The pressure at which the lattice parameter b of V3MoO8 (Cm) reaches 3.686 Å, within 0.002 Å, was sought by calculations at the r2SCAN level with the unnamed plane-wave code. Runs are available at 0, 3, 6, 9 and 12 GPa only.

The starting point was 0 GPa, for which 3.698 Å was found.

So far the result is too high. It is known that pressure usually shortens the lattice parameters. Accordingly, 3 GPa is chosen as the next setting, and 3.686 Å is obtained.

The target of 3.686 Å is thus met within the tolerance, and the search is ended after two runs.